We want the strain along [001] under uniaxial stress that brings the volume per atom of La2CuO4 (I4/mmm) to 13.39 Å³. A deviation of up to 0.01 Å³ is accepted. The runs use PET-MAD-S 1.6, in UPET. We can only run the calculations at -1, 0, +1 and +2 %.

We start at 0 %. The result is 13.33 Å³. The current value is too low. It is known that stretching a crystal usually gives it more volume. This points towards +2 %, which gives 13.46 Å³.

On a straight line through the last two results, the target lies at about +0.9 %. At +1 %, the nearest available setting, we get 13.39 Å³. The target is met at +1 %, with 13.39 Å³. In total we needed three runs.